Locating a crystal with a given defect formation energy among sodium vacancies

A defect formation energy of 3.240 eV is wanted, within 0.100 eV. The candidates are 9 sodium vacancies. Each is calculated in turn, with PBEsol in Quantum ESPRESSO.

The maximum shift of a host atom of each candidate is known from earlier calculations. The values are listed below.

```
candidate     crystal structure                                                                 defect  max. shift of a host atom (Å)
NaF                   rock salt                                           Na vacancy, cell of 31 atoms                           0.13
NaFeO2                     C2/m                                           Na vacancy, cell of 31 atoms                           0.22
Na2Cd3S4                  P-43m                             Na vacancy (site 2 of 2), cell of 35 atoms                           0.12
NaBH4                  P4_2/nmc                                           Na vacancy, cell of 23 atoms                           0.82
Na4Ag4Te2SeS               I4mm             Na vacancy (next to 4 Ag, 1 Se and 4 Te), cell of 23 atoms                           0.08
Na2SiO3                  Cmc2_1                                           Na vacancy, cell of 35 atoms                           0.23
NaVO2                      R-3m  Na vacancy, +1.5% biaxial strain in the (001) plane, cell of 35 atoms                           0.13
Na3SbO3                   I-43m                                           Na vacancy, cell of 27 atoms                           0.28
Na5ReO6                    C2/m                             Na vacancy (site 2 of 3), cell of 35 atoms                           0.20
```

Among sodium vacancies, a larger maximum shift of a host atom has mostly been found together with a higher defect formation energy. The choice of candidates is guided by this.

For the Na vacancy in Na4Ag4Te2SeS, taken first, a defect formation energy of 1.797 eV is found.

The value is too low. The next candidate, the Na vacancy in Na3SbO3, has a larger maximum shift of a host atom (0.28 Å). For it, 3.213 eV is obtained.

The target of 3.240 eV is met by this crystal. The search stops here.